**Biaxial strain in the (0001) plane required for a given density in Zn2SeS (P3m1)**

The biaxial strain in the (0001) plane at which Zn2SeS (P3m1) attains a density of 4.62 g/cm³, within 0.01 g/cm³, is sought through calculations with r2SCAN in VASP 6.6.1. The runs are restricted to 0, +1, +2 and +3 %.

At 0 % the result is 4.74 g/cm³.

The result is too high, and because stretching a crystal usually lowers its density, the correction points toward +1 %. The run there gives 4.68 g/cm³.

By a straight line through the two latest runs, the target lies at about +2.0 %, so +2 % is next, giving 4.61 g/cm³.

The target of 4.62 g/cm³ is thus met within the tolerance.